The question is at which biaxial strain in the (100) plane the band gap of TiO2 (rutile) reaches 1.855 eV, within 0.005 eV. I answer it with PBE calculations in VASP. The set of settings I can compute is fixed to -1.5, -0.75, 0, +0.75 and +1.5 %, and no other setting can be checked.

Run 1 is at -1.5 %. It gives 1.912 eV. I began at the extreme setting of the range. That result was above the target, which leaves only the settings on one side. With 0 % I get 1.823 eV. From a straight line through the last two results, I expect the target near -0.54 %. At -0.75 %, the nearest setting I can use, the result is 1.856 eV. The result lies within the tolerance. I end the search after three runs.